**Searching crystals that contain arsenic for a target density**

We are looking for a crystal among 10 crystals that contain arsenic whose density is 5.5 g/cm³, give or take 0.1 g/cm³. Each candidate is calculated separately with PET-OMAD-S in UPET. The table below lists the mean atomic mass of each candidate, which is already known.

```
candidate   structure  mean atomic mass (u)
Ag6AsPS6           R3                  67.5
NaMgAs         P4/nmm                  40.7
Ga4Sb3As        I-42m                  89.9
K2Ca2SbAs        P4mm                  59.2
Ca3Zn4As4        Immm                  61.9
Zr4As4C        I4/mmm                  75.2
Al4AsP3           R3m                  34.5
B3AsN2           P3m1                  22.6
AlGaIn2As4        I-4                  78.3
ZnSiAs2          P3m1                  60.8
```

The choice is guided by what earlier results show for crystals that contain arsenic: where the mean atomic mass is higher, the density is mostly higher as well.

1. First we calculate Zr4As4C and get 4.9 g/cm³.
2. Too low. We pick Ga4Sb3As, whose mean atomic mass is higher at 89.9 u, and obtain 5.5 g/cm³.

With this result, the crystal we were after has been found.